The task is to pick out, among 8 crystals of three elements, one with a minimum direct gap of 2.3 eV, within 0.2 eV. Each candidate is calculated in turn with revTPSS in VASP. The crystal structures used here had previously been brought to equilibrium with PBEsol. Each candidate comes with a known mean atomic mass, collected in the table below.

| candidate | structure | mean atomic mass (u) |
|---|---|---|
| Cd3PbTe4 | R3m | 131.9 |
| ScAlN2 | P-3m1 | 25.0 |
| Li8ZrO6 | R-3 | 16.2 |
| Ga2InAs3 | Cmc2_1 | 79.8 |
| Hf3TiO8 | I-42m | 59.3 |
| ZrHf3O8 | I-42m | 62.9 |
| Zr2Si3C5 | R3m | 32.7 |
| FeTeS | Pmn2_1 | 71.8 |

For crystals of three elements, previous calculations show that those with a higher mean atomic mass usually have a smaller minimum direct gap, and the search makes use of this trend. To start with, FeTeS is calculated and gives 0.6 eV. Since the value is below the target, the search moves to a crystal with a lower mean atomic mass, namely Zr2Si3C5 (32.7 u), which gives 1.2 eV. Being too low, the result points towards a lower mean atomic mass, so Li8ZrO6 is tried next. Its mean atomic mass is 16.2 u, and it yields 5.3 eV. Joining the last two results with a straight line points to a mean atomic mass of about 28.3 u. Among those still untried, ScAlN2 (P-3m1) (25.0 u) is nearest, and its result is 1.4 eV. After four runs, the search ends without a match. Judging by the results gathered so far and the rule that steered the search, the crystal we are looking for should have its mean atomic mass somewhere between 16.2 u and 25.0 u, yet none of the candidates still untried falls in that window. The nearest result came from ScAlN2 (P-3m1), at 1.4 eV.